The question was at which share of Hf replaced by Sc the lattice parameter a of HfN (rock salt) reached 4.5033 Å, within 0.0020 Å. We answered it with PBEsol calculations in the unnamed code. The answer had to come from runs at 0, 25, 50, 75 and 100 %. Those were the only settings allowed.

At 50 %, the first run gave 4.4762 Å. The result fell short. We needed a second point, so we ran at 25 %. The value was 4.4880 Å. The direction was right and the step too short. So we tried 0 %, further on. The value was 4.5019 Å. That met the tolerance. The search was over after three runs.